The search covers 11 crystals of space group R-3m that contain sulfur, with a target maximum zone-centre phonon frequency without LO shift of 324.9 cm⁻¹ and a tolerance of 4.0 cm⁻¹. Calculations are made with PBEsol in VASP, one candidate at a time.

Values of mean nearest-neighbour distance already calculated for the candidates are collected in the following table.

```
candidate  mean nearest-neighbour distance (Å)
NaLaS2                                   2.890
KLaS2                                    2.966
RbLaS2                                   3.001
CsLuS2                                   2.873
BePbS2                                   2.518
YTlS2                                    2.839
CdPb3S4                                  2.864
CsLaS2                                   3.041
BaSnS2                                   3.006
Y2Ni3S2                                  2.347
Pb2TeS                                   3.033
```

In choosing among the candidates, use is made of the observation that, for crystals of space group R-3m that contain sulfur, a larger mean nearest-neighbour distance mostly goes with a lower maximum zone-centre phonon frequency without LO shift.

First, YTlS2 is calculated. Its maximum zone-centre phonon frequency without LO shift is 266.0 cm⁻¹. Too low. A smaller mean nearest-neighbour distance is chosen next, that of BePbS2 (2.518 Å), which yields 325.6 cm⁻¹. The search among the crystals ends here, since this one fulfils the condition.